# Matching a wanted band gap within crystals that contain tellurium

The goal is a band gap of 1.927 eV, within 0.050 eV, found among 13 crystals that contain tellurium. The band gap of each candidate is calculated in turn with PBEsol in Quantum ESPRESSO 7.5.

Earlier calculations give the formation energy for each candidate:

```
candidate,formation energy (eV/atom)
In2HgTe4 (I-4),-0.25
Mg5Te4Se (R3m),-0.88
Tl8Te3SeS4 (Cmm2),-0.18
Zn3Te2Se (C222_1),-0.47
LiSbTe2 (C2),-0.42
GaAuTe2 (P-3m1),-0.06
ZnHg6Te6Se (R3m),-0.15
Cd3PtTeSe3 (P4/mmm),-0.25
MgHg4Te3Se2 (I-4m2),-0.34
Zn5TeSe4 (I-4m2),-0.60
Li5GaTeN2 (P4/mmm),-0.50
Hg4TeSeS2 (Cm),-0.14
SnPb2TeSe2 (I4mm),-0.42
```

The choice is guided by earlier results for crystals that contain tellurium. There, crystals with a higher formation energy mostly had a smaller band gap.

1. First up is Tl8Te3SeS4, with a band gap of 0.000 eV.
2. Since the result is too low, we turn to Mg5Te4Se, which has a lower formation energy (-0.88 eV/atom). It gives 1.927 eV.

This crystal meets the target, and we stop.